Searching crystals that contain selenium for a wanted effective hole mass

The goal is an effective hole mass of 0.09 mₑ, within 0.02 mₑ. There are 12 crystals that contain selenium to choose from, and each is calculated with r2SCAN in VASP only when needed.

For each candidate, the minimum direct gap was obtained in earlier calculations. The values are collected here.

\begin{tabular}{lr}
\hline
candidate & minimum direct gap (eV) \\
\hline
SnPb2Te2Se (Imm2) & 0.4 \\
MgPbTeSe (P3m1) & 2.1 \\
Mg7Te5SeS (Cm) & 2.7 \\
MgCd2Se3 (I-4m2) & 1.7 \\
Zn3TeSeS (Imm2) & 1.6 \\
Li2AgPSe4 (I-42m) & 2.0 \\
Cd2Pb6Se5S3 (Pm) & 0.9 \\
AlCuSeS (Pmm2) & 1.6 \\
ZrHf2SnSe8 (I-42m) & 1.1 \\
Pb5TeSe2S2 (I-4m2) & 0.8 \\
Zn5SeS4 (Imm2) & 2.4 \\
Al2Se2S (Cm) & 1.8 \\
\hline
\end{tabular}

To pick the next candidate, we use a trend seen in earlier results for crystals that contain selenium: a larger minimum direct gap mostly comes with a larger effective hole mass.

Starting with Li2AgPSe4, the result is 0.96 mₑ. Since the result is too high, we pick a crystal with a smaller minimum direct gap, namely SnPb2Te2Se (0.4 eV), and get 0.09 mₑ. So SnPb2Te2Se is the answer, with 0.09 mₑ, found after two runs.